At which strain along [110] under uniaxial stress does the mean nearest-neighbour distance of La2ReO5 (I4/m) come to 2.0965 Å, within 0.0004 Å? Runs with PET-OMAD-S in UPET 0.3.1 were made to find out. Only the settings -1.5, -1, -0.5 and 0 % were available for the runs.

At 0 %, the first run gave 2.1044 Å. The result up to this point was too high, and stretching a crystal usually moves its atoms apart. The search therefore went on with −0.5 %, which gave 2.1031 Å.

Still short of the target after a step in the right direction, the search continued to −1.5 %. It gave 2.0962 Å. This was close enough to 2.0965 Å, and the search was closed after three runs.